**Finding a crystal with a chosen maximum zone-centre phonon frequency without LO shift among crystals with the antifluorite structure that contain silicon**

Out of 8 crystals with the antifluorite structure that contain silicon, we look for one with a maximum zone-centre phonon frequency without LO shift of 336.1 cm⁻¹, within 9.0 cm⁻¹, and compute the maximum zone-centre phonon frequency without LO shift one candidate at a time with PBEsol in VASP.

From earlier calculations we already have the mean nearest-neighbour distance of each candidate, and we put them in a table.

| candidate | mean nearest-neighbour distance (Å) |
|---|---|
| Co2Si | 2.257 |
| Ni2Si | 2.276 |
| Pt2Si | 2.459 |
| Pd2Si | 2.450 |
| Ca2Si | 3.073 |
| Mg2Si | 2.739 |
| Sr2Si | 3.268 |
| In2Si | 2.882 |

We lean on a trend from earlier results. In crystals with the antifluorite structure that contain silicon, the ones with a larger mean nearest-neighbour distance mostly show a lower maximum zone-centre phonon frequency without LO shift, and that tells us where to look.

We try Mg2Si first and find 281.9 cm⁻¹.

That is too low, so we pick a crystal with a smaller mean nearest-neighbour distance: Pd2Si, at 2.450 Å, which gives 327.7 cm⁻¹.

This crystal fits 336.1 cm⁻¹, and the search ends here after two runs.